The question was at which pressure the volume per atom of CoPdRu2Si8 (R3m) reached 13.721 Å³, within 0.030 Å³. It was answered with PBEsol calculations in VASP 6.6.1. Runs were available for 0, 3, 6 and 9 GPa, and only for these.

The search began at 0 GPa, which gave 14.387 Å³. 3 GPa was run next and gave 14.147 Å³. It lay on the side indicated by physics, since pressure lowers the volume per atom and the value so far had been too high.

The straight line through the last two points crossed the target at about 8.3 GPa. At 9 GPa, the nearest setting, the result was 13.723 Å³. The search ended here, since the result was within the tolerance.